## Selecting from crystals of space group R3m by minimum direct gap

One at a time, 10 crystals of space group R3m are calculated with r2SCAN in GPAW until one has a minimum direct gap of 3.199 eV, within 0.080 eV. All structures had first been relaxed, using PBEsol. Each candidate comes with a known mean atomic mass, listed below.

```
candidate    mean atomic mass (u)
MgHgSe2                      95.7
Mg2Hg2TeSe3                 101.8
GaAlAs2                      61.6
NaAsTeSe                     76.1
NaBiTeSe                    109.6
PbTiO3                       60.6
NaPTeSe                      65.1
CaTiO2F2                     26.3
Cs2GeI3Cl3                   91.7
NaSbTeSe                     87.8
```

Among crystals of space group R3m, a higher mean atomic mass mostly goes with lower values of minimum direct gap, according to earlier results. The search uses this.

The first result, for PbTiO3, is 2.559 eV.

The value is too low, so CaTiO2F2 is tried next for its lower mean atomic mass of 26.3 u. It gives 3.233 eV.

Being close enough to 3.199 eV, this crystal ends the search.